### Finding the right biaxial strain in the (001) plane for the minimum direct gap of SiO2 (rutile)

Our aim was to tune the biaxial strain in the (001) plane until the minimum direct gap of SiO2 (rutile) came within 0.04 eV of 7.38 eV. All runs were done in the unnamed plane-wave code with HSE06+D4. The structures we used were relaxed beforehand with a different method, PBE. Our choice was restricted to the settings we could actually run, which were -2, -1, 0, +1 and +2 %.

We started at 0 % and got 7.10 eV. This is lower than we want, and we need a second point to see which way to go. At +2 % we get 6.80 eV. From a straight line through the last two runs we expect the target at about -1.9 %. The nearest setting is -2 %, giving 7.45 eV. The runs at -2 % and 0 % enclose the target. At -1 %, between them, the result is 7.27 eV. In the end no setting worked. The settings -2 % and -1 % are neighbours, and 7.38 eV falls between their results, yet both miss the tolerance. The nearest is -2 %, giving 7.45 eV, and a linear interpolation puts the target at roughly -1.6 %.

The table that follows gives each of these runs in the order they were performed.

```
strain (%)  minimum direct gap (eV)
0                              7.10
2                              6.80
-2                             7.45
-1                             7.27
```